## Candidates among films with (11-20) faces for a required surface energy

The task is to find, among 9 films with (11-20) faces, one whose surface energy equals 0.161 J/m² within 0.040 J/m². Each candidate is calculated in turn with SevenNet at the SevenNet-0 level.

The mean nearest-neighbour distance of each candidate is known from earlier calculations and is listed in the following table.

| candidate | crystal structure | film | mean nearest-neighbour distance (Å) |
|---|---|---|---|
| Li2TaNbO6(11-20) | R-3 | 10.3 Å | 1.9087 |
| TiMoC2(11-20) | R-3m | 7.6 Å | 2.0959 |
| ZnCdO2(11-20) | P3m1 | 5.1 Å | 1.9819 |
| MgSnSb2(11-20) | R3m | 6.9 Å | 2.7985 |
| LiNbO3(11-20) | R3c | 10.3 Å | 1.9032 |
| Ga2SbP(11-20) | R3m | 6.2 Å | 2.4317 |
| In2AsN(11-20) | R3m | 7.7 Å | 2.2788 |
| WMoN2(11-20) | P3m1 | 4.4 Å | 1.9776 |
| In3Sb2As(11-20) | P-3m1 | 4.1 Å | 2.7765 |

Earlier results for films with (11-20) faces show that a larger mean nearest-neighbour distance mostly goes with a lower surface energy. This is used to guide the choice of candidates. Starting with LiNbO3(11-20), the result is 0.899 J/m². Since the result is too high, a larger mean nearest-neighbour distance is required. The candidate In2AsN(11-20) (2.2788 Å) gives 0.209 J/m². The value exceeds the target. Next, In3Sb2As(11-20) is chosen for its larger mean nearest-neighbour distance (2.7765 Å), and 0.188 J/m² is obtained. This is the crystal that was sought, and the search ends after three runs.